The aim is a density of 4.32 g/cm³ for Cd2AsCl (P3m1), within 0.01 g/cm³. The biaxial strain in the (0001) plane required is searched for with PBE in CP2K. Calculations are available for -1, 0, +1 and +2 % only.

The search is started at 0 %, which gives 4.41 g/cm³. The result is too high, and stretching a crystal usually lowers its density. The next setting is therefore +2 %, for which 4.32 g/cm³ is obtained. This is within the tolerance, and the search is ended.